Among 14 crystals that contain lithium, we seek one whose band gap is 2.708 eV, to within 0.300 eV. Each candidate is calculated in turn with PW91, using FLEUR MaX-R8.1. The structures on which these results rest had been relaxed with PBEsol beforehand. The known values of the mean atomic mass for the candidates are given in the following table.

| candidate | mean atomic mass (u) |
|---|---|
| LiO (P6_3/mmc) | 11.5 |
| NaLi2F3 (Immm) | 15.6 |
| Li2AlPTe (P4/mmm) | 39.9 |
| NaLi3Br4 (Pm-3m) | 45.4 |
| LiGdAl3 (I4mm) | 49.0 |
| Li2Se (antifluorite) | 31.0 |
| Li2Sn2C3 (R3m) | 41.0 |
| Li2O (Pn-3m) | 10.0 |
| LiCl (rock salt) | 21.2 |
| NaLiZn3Te4 (P-43m) | 81.8 |
| Na2LiF3 (Immm) | 18.3 |
| LiAu (CsCl type) | 102.0 |
| LiAl (Fd-3m) | 17.0 |
| LiAu3 (P6_3/mmc) | 149.5 |

Earlier results for crystals that contain lithium show that those with a higher mean atomic mass mostly have a smaller band gap. This guides the choice of the next candidate.

The first candidate is Na2LiF3. Its band gap comes out as 6.832 eV.

Too high a value calls for a higher mean atomic mass. The next candidate is NaLiZn3Te4, at 81.8 u, and it yields 1.323 eV.

Since the value is too low, the next candidate should have a lower mean atomic mass. We choose LiGdAl3 (49.0 u), which gives 0.000 eV.

The result for LiGdAl3 has moved away from the target, contrary to the rule of thumb. Evidently the mean atomic mass is not all that determines the outcome. The search continues. As the result is too low, we proceed to LiCl, whose mean atomic mass of 21.2 u is lower. The calculation gives 6.545 eV.

A linear estimate from the last two results places the target near a mean atomic mass of 37.5 u. The closest remaining candidate is Li2AlPTe, with 39.9 u. It yields 0.000 eV.

The last two results suggest, on a straight line, a mean atomic mass of about 32.2 u. We therefore calculate Li2Se, whose mean atomic mass of 31.0 u is the closest remaining, and obtain 2.965 eV.

This crystal is therefore the one sought, and the search ends here.